Find the biaxial strain in the (001) plane for which the mean nearest-neighbour distance of ZrN (rock salt) equals 2.273 Å, within 0.002 Å. The calculations use PBE and run in VASP. The allowed settings are 0, +1.2, +2.4 and +3.6 %. We cannot run a calculation at any other setting.

The first run is at +3.6 %. It gives 2.264 Å. The first run used a setting at one end of the range, and its value is too low. Only settings on one side remain. The next run uses +2.4 %. It gives 2.274 Å. The result lies within the tolerance. We are done after two runs.